Tuning the maximum zone-centre phonon frequency without LO shift of NiPtSi (half-Heusler) by pressure

The aim is to find the pressure that brings the maximum zone-centre phonon frequency without LO shift of NiPtSi (half-Heusler) to 314.5 cm⁻¹, to within 1.0 cm⁻¹. Calculations use LDA in SIESTA. Any run has to use one of 0, 2.5, 5 and 10 GPa.

A first run at 0 GPa returns 290.7 cm⁻¹. Since the opening run used a limiting setting and its value was too low, only one side is left to try. Running 2.5 GPa next gives 295.8 cm⁻¹.

The linear estimate from the last two runs is about 11.7 GPa. At 10 GPa, the nearest setting available, the result is 314.8 cm⁻¹. Since this falls within the tolerance, no further run is needed.

Below is every run from this study, in chronological order.

```
pressure (GPa)	max. phonon at Γ, no LO shift (cm⁻¹)
0	290.7
2.5	295.8
10	314.8
```